# Locating a target refractive index among crystals that contain potassium

For a set of 15 crystals that contain potassium, a candidate with a refractive index of 2.103, within 0.030, was sought. The calculations were performed with the unnamed code and r2SCAN, one candidate at a time. Earlier calculations provide the minimum direct gap for every candidate. These values are given below.

| candidate | structure | minimum direct gap (eV) |
|---|---|---|
| KMg2GaS4 | I-42m | 3.4 |
| K3I2Cl | P-3m1 | 4.5 |
| K2ICl | P4/mmm | 4.9 |
| KMgP | P4/nmm | 2.4 |
| K2Li2GeSe4 | Fddd | 1.9 |
| KClO3 | R3m | 5.5 |
| K2MgH4 | I4/mmm | 4.4 |
| ThK2F6 | P-62m | 7.3 |
| KCdCO3F | P-6m2 | 2.7 |
| KLaTi2O6 | Amm2 | 2.6 |
| K3NaSe2O8 | P-3m1 | 4.7 |
| K2Ag2GeSe4 | Fddd | 1.6 |
| KTaO3 | Cmmm | 3.3 |
| CsKNb2O6 | R3m | 3.3 |
| KYS2 | R-3m | 3.4 |

Candidates were selected with the help of earlier results for crystals that contain potassium, which show that a larger minimum direct gap mostly coincides with a lower refractive index.

A value of 2.037 was obtained for the first candidate, KMg2GaS4. Since the value fell short of the target, KTaO3, with a smaller minimum direct gap of 3.3 eV, was calculated next, yielding 2.095. Since this result lies within the tolerance, the search was concluded with this crystal.